# Finding the biaxial strain in the (001) plane that gives CaTiO3 (I4/mcm) a chosen volume per atom

We want to find the biaxial strain in the (001) plane at which CaTiO3 (I4/mcm) has a volume per atom of 10.652 Å³, give or take 0.040 Å³. To find it, we run PBEsol calculations in Quantum ESPRESSO 7.5. The available settings are limited to -2.4, -1.2, 0, +1.2 and +2.4 %.

Our first try is at 0 %, which gives 11.018 Å³.

Our current value is too high, and stretching a crystal usually gives it more volume. The search therefore moves to -2.4 %, which gives 10.660 Å³. The result falls within the tolerance, so the search is finished after two runs.